We look for the strain along [010] under uniaxial stress at which Al3As2P (Imm2) has a volume per atom of 21.405 Å³, within 0.020 Å³, and run LDA calculations in CP2K 2026.2 to find it. Runs exist only at the following settings: -2, -1, 0, +1 and +2 %.

A first run at -2 % returns 21.293 Å³.

The current value is too low, and stretching a crystal usually gives it more volume. The search therefore continues with 0 %, where it finds 21.516 Å³.

Drawing a straight line through the last two results, we expect the target at about -1.0 %. The run at -1 %, the nearest option, yields 21.406 Å³.

The result is close enough to the target, and no further run is needed.